Among 9 films with (010) faces, one with an ionisation energy of 4.865 eV, within 0.200 eV, is to be found. Candidates are calculated one at a time with RPBE in SIESTA. Relaxation of the structures was done earlier, with PBE, a different method. The candidates and their band gap, taken from earlier calculations:

\begin{tabular}{lrrr}
\hline
candidate & crystal structure & film & band gap (eV) \\
\hline
YSc2N3(010) & C2/m & 9.9 Å & 0.64 \\
ZrO2(010) & P2\_1/c & 5.2 Å & 2.44 \\
GeSnN2(010) & Ima2 & 11.7 Å & 0.62 \\
Na3ScCl6(010) & P2\_1/c & 3.6 Å & 2.15 \\
GaCuTeSe(010) & Cc & 8.3 Å & 1.22 \\
Sc2TiSiO7(010) & Cm & 4.4 Å & 3.06 \\
Ge2N2O(010) & Cmc2\_1 & 5.8 Å & 1.50 \\
Ba3Cd2As4(010) & C2/m & 4.7 Å & 0.63 \\
SiGeN2O(010) & Cm & 9.0 Å & 1.83 \\
\hline
\end{tabular}

The choice was guided by earlier results for films with (010) faces: where the band gap is larger, the ionisation energy is mostly higher as well.

A first calculation, for ZrO2(010), gives 3.480 eV. The result is too low, so a crystal with a larger band gap is taken next: Sc2TiSiO7(010), with 3.06 eV. It gives 4.949 eV. The target of 4.865 eV is met by this crystal. The search is complete after two runs.